Question: at which biaxial strain in the (111) plane does the strain normal to the plane of CdF2 (fluorite) reach −2.56 %, within 0.30 %? Calculations with PET-OMat-S in UPET 0.3.1 answer it. Runs are available only at -2, -1, +1 and +2 %.

The search starts at +1 %. The result is −1.39 %. The value is too high, and a crystal that is stretched in a plane usually gets thinner across it. So +2 % comes next. It gives −2.63 %. That is close enough to −2.56 %. Search done after two runs. For exactly −2.56 %, interpolation between runs gives about +1.94 %.